### Searching over the share of Ag replaced by Au for a wanted lattice parameter c in LiAg3 (Fmmm)

The question is at what share of Ag replaced by Au the lattice parameter c of LiAg3 (Fmmm) equals 8.06 Å, give or take 0.01 Å. Each run is an LDA calculation in VASP. The choice is limited to 0, 33.3, 66.7, 83.3 and 100 %. Settings in between can't be run.

A first run at 0 % comes out at 7.89 Å. Too low on the first run, at the edge of the range. Only one direction is left to search. With 66.7 %, the result is 8.06 Å. Close enough to the target of 8.06 Å. The search ends after two runs.